Among 17 films that contain tellurium, I'm looking for one whose electron affinity comes to 4.19 eV, within 0.04 eV. Method: WC in GPAW, one candidate per run. All structures come from an earlier relaxation with PBEsol.

From earlier calculations, the band gap of each candidate is already known:

| candidate | crystal structure | film | band gap (eV) |
|---|---|---|---|
| Mg2ZnHg2Te5(010) | Cm | 6.8 Å | 1.5 |
| Mg3HgTe2S2(11-20) | P3m1 | 6.5 Å | 2.1 |
| Sb4Te3Se3(010) | C2/m | 4.1 Å | 1.3 |
| Ge3TeSeS(11-20) | P3m1 | 7.9 Å | 0.8 |
| InTe(110) | C2/m | 8.3 Å | 0.4 |
| Zn2Cd2TeS3(11-20) | – | 8 Å, Te at the surface | 2.1 |
| CdTe(10-10) | wurtzite | 7.9 Å | 1.5 |
| Mg3Te2S(11-20) | P-3m1 | 4.0 Å | 1.7 |
| Hg2TeSe(110) | – | 9 Å, Te at the surface | 0.5 |
| Sb4Te5Se(010) | C2/m | 8.5 Å | 0.6 |
| HgCdTe2(11-20) | R3m | 6.9 Å | 1.1 |
| Ga10Hg5Te4Se6(010) | – | 9 Å, Te at the surface | 0.5 |
| SnPbTe2(11-20) | R-3m | 4.5 Å | 0.9 |
| Sn2Pb3Te3Se2(010) | Imm2 | 12.5 Å | 0.5 |
| Na3PTeS3(001) | – | 14 Å, Te at the surface | 1.6 |
| Zn2TeS(11-20) | R3m | 8.1 Å | 1.9 |
| MgZnTe2(11-20) | P3m1 | 6.6 Å | 2.3 |

For films that contain tellurium, previous results show the electron affinity is mostly smaller where the band gap is larger. We use this to pick the next candidate. First candidate: Na3PTeS3(001). Its electron affinity comes out at 3.99 eV. Too low. Going to a smaller band gap, I picked Sb4Te3Se3(010) (1.3 eV), which gives 3.30 eV. With Sb4Te3Se3(010), the result moved off target despite its band gap. The search goes on. Since the value is too low, we look for a smaller band gap. InTe(110) has 0.4 eV. It gives 4.61 eV. The last two results, joined by a straight line, point to a band gap of about 0.7 eV. Among the candidates left, Sb4Te5Se(010) is nearest, with 0.6 eV, and gives 4.17 eV. That matches the target of 4.19 eV, and the search is done after four runs.